Which strain along [1-100] under uniaxial stress brings VN (WC type) to the wanted density?

At which strain along [1-100] under uniaxial stress does the density of VN (WC type) come to 6.333 g/cm³, within 0.006 g/cm³? We run PBEsol calculations in VASP 6.6.1 to find out. At present the workflow accepts just the settings 0, +1, +2 and +3 %.

The first result is 6.452 g/cm³, at 0 %.

The last run leaves the value too high. It is known that stretching a crystal usually lowers its density. Accordingly, the next run takes +2 %, giving 6.374 g/cm³.

A linear estimate from the last two runs puts the target near +3.1 %. We run the nearest available setting, +3 %, and get 6.333 g/cm³.

This falls within the tolerance, which completes the search in three runs.

The table below lists all runs described above, in the order in which we made them.

```
strain (%)	density (g/cm³)
0	6.452
2	6.374
3	6.333
```